The aim is to find the strain along [100] under uniaxial stress giving BaTiO3 (Amm2) a mean nearest-neighbour distance of 2.077 Å, accurate to 0.001 Å. Each run is a MACE-MPA-0 calculation in MACE 0.3.16. The set of possible runs is fixed: 0, +1.5, +3 and +4.5 %.

At 0 %, the first value obtained is 2.070 Å.

The value so far is too low. Since stretching a crystal usually moves its atoms apart, the next run moves to +1.5 %, which gives 2.077 Å.

That is within the tolerance, and the search is complete.